The aim was to find which of 11 crystals of space group I-4 had a band gap of 1.4 eV, within 0.1 eV. The band gap was calculated with PBEsol in VASP 6.6.1 for one candidate at a time. The following table records the volume per atom of the candidates, taken from calculations made earlier.

```
candidate    volume per atom (Å³)
AgSiBO4                      11.1
Ga2HgSe4                     25.3
MgCu2SiTe4                   27.3
AlAg2BSe4                    21.3
BeAg2PbSe4                   24.5
LuV2BiO8                     11.9
LiLaW2S8                     23.1
Al2CuAuSe4                   22.5
BaLiAgGeSe4                  25.4
VAlTe4                       31.0
CaMgW2O8                     11.8
```

In earlier results for crystals of space group I-4, crystals whose volume per atom was larger mostly had a smaller band gap. Candidates were chosen with this in mind. CaMgW2O8 was calculated first, and its band gap was found to be 3.5 eV. Being too high, the result led to the choice of BeAg2PbSe4, a crystal with a larger volume per atom of 24.5 Å³, which yielded 0.0 eV. By a linear estimate from the two latest results, the target corresponds to a volume per atom of about 19.4 Å³. The closest remaining candidate, AlAg2BSe4 at 21.3 Å³, yielded 1.2 eV. As the value fell short of the target, the next candidate was LuV2BiO8, whose volume per atom was smaller at 11.9 Å³. The result was 2.3 eV. The search ended without a match. The results so far, together with the rule that guided the search, placed the volume per atom of the wanted crystal between 11.9 Å³ and 21.3 Å³, but none of the untried candidates had a volume per atom in that range. The closest result was that of AlAg2BSe4, at 1.2 eV.